## Selecting a crystal from crystals that contain calcium by its band gap on the k-point mesh

This part of the report searches 10 crystals that contain calcium for one with a band gap on the k-point mesh of 1.5 eV, within 0.1 eV, and the band gap on the k-point mesh of each candidate is calculated in turn with PBE+U in VASP. Zero stands for any gap under 0.1 eV. From earlier calculations, the formation energy is available for every candidate, as shown in the following table.

<table>
<tr><th>candidate</th><th>structure</th><th>formation energy (eV/atom)</th></tr>
<tr><td>K2CaCo2F8</td><td>R-3m</td><td>−2.900</td></tr>
<tr><td>Ca3Nb2MnO9</td><td>P-3m1</td><td>−3.020</td></tr>
<tr><td>CaAl2Fe2O7</td><td>R-3c</td><td>−2.485</td></tr>
<tr><td>Ba2CaV3O9</td><td>C2/m</td><td>−2.842</td></tr>
<tr><td>Ca3MnInO6</td><td>C2/c</td><td>−2.682</td></tr>
<tr><td>Ca4Mn6WO16</td><td>Fmm2</td><td>−2.353</td></tr>
<tr><td>CaLuMn2O6</td><td>Pmc2_1</td><td>−2.807</td></tr>
<tr><td>Ca4GdSiGe2</td><td>I4/mcm</td><td>−0.554</td></tr>
<tr><td>CaV3O6</td><td>R3m</td><td>−2.295</td></tr>
<tr><td>CaV2B2O7</td><td>R-3c</td><td>−2.809</td></tr>
</table>

For crystals that contain calcium, earlier results indicate that a higher formation energy usually goes together with a smaller band gap on the k-point mesh. This helped in deciding which candidate to try.

The search begins with Ba2CaV3O9, for which the calculation gives 1.2 eV.

The value is below the target, so the search moves to a candidate with a lower formation energy. This is Ca3Nb2MnO9, whose formation energy is −3.020 eV/atom, and it gives 1.5 eV.

As this falls within the allowed deviation from 1.5 eV, this crystal is the one that was sought, and the search stopped here.